We want to find which of 13 crystals of space group P3m1 has an elastic constant C11 of 130.98 GPa, within 10.00 GPa. We calculate the elastic constant C11 for one candidate at a time with PET-OMat-S in UPET 0.3.1.

The following table shows the mean nearest-neighbour distance of the candidates, which earlier calculations provide.

```
candidate   mean nearest-neighbour distance (Å)
AlRh                                     2.5387
WMoSiC                                   2.2915
AlGaBiP                                  2.4928
AlGa2In3N6                               2.0124
ZrHf2CN2                                 2.2641
Al6Pt3Ir                                 2.5252
NbSi5C6                                  1.9183
SnPbSbN                                  2.4515
CuAuBiSb                                 2.7400
HfCrCN                                   2.1203
GePbAsN                                  2.2952
Fe3Co7                                   2.4677
Si12SnC3                                 2.1103
```

To choose the next candidate, I rely on earlier results for crystals of space group P3m1: those with a larger mean nearest-neighbour distance mostly have a lower elastic constant C11.

The first candidate is NbSi5C6, and its elastic constant C11 is 408.63 GPa.

To bring the result down, we look for a crystal with a larger mean nearest-neighbour distance. GePbAsN, at 2.2952 Å, gives 129.12 GPa.

The result falls within the tolerance, so this is the crystal the search is after.